## Finding the strain along [0001] under uniaxial stress at which PbClF (P6_3/mmc) reaches a set uniaxial stress

The task is to find the strain along [0001] under uniaxial stress at which PbClF (P6_3/mmc) has a uniaxial stress of 0.28 GPa, to within 0.03 GPa. I use PBE in Quantum ESPRESSO for the runs. Runs are possible at -1, -0.5, +0.5 and +1 %, and at no settings outside this list.

I start at +1 %, which gives 0.35 GPa. At this point the result was too high. It is known that more stretching needs more tensile stress, so the next run used −0.5 % and gave −0.15 GPa.

The target lies between the results at −0.5 % and +1 %, so I run at +0.5 %, which lies between them. It gives 0.18 GPa. Neither +0.5 % nor +1 % is close enough, although the target of 0.28 GPa lies between their results and no setting sits between them. The better of the two is +1 % at 0.35 GPa. Drawing a straight line between the two results, I estimate about +0.79 %.